Finding the pressure that gives NbN (WC type) the wanted lattice parameter a

This search concerns NbN (WC type). We want the pressure at which its lattice parameter a is 2.9277 Å, within 0.0009 Å. All runs use PBEsol in the unnamed plane-wave code. You can run the calculation at 0, 1.5, 3 and 4.5 GPa, but at no other setting.

Run 1 is at 0 GPa. We get 2.9350 Å. The current value is too high. Because pressure usually shortens the lattice parameters, the next setting is 3 GPa. This run gives 2.9258 Å.

Between 0 GPa and 3 GPa the target must be crossed. So the next run is at 1.5 GPa. This gives 2.9304 Å. We stop here. The target of 2.9277 Å lies between the values from 1.5 GPa and 3 GPa, and no setting lies between them. Both values are outside the tolerance. 3 GPa comes closest with 2.9258 Å. Interpolation gives an estimate of about 2.4 GPa.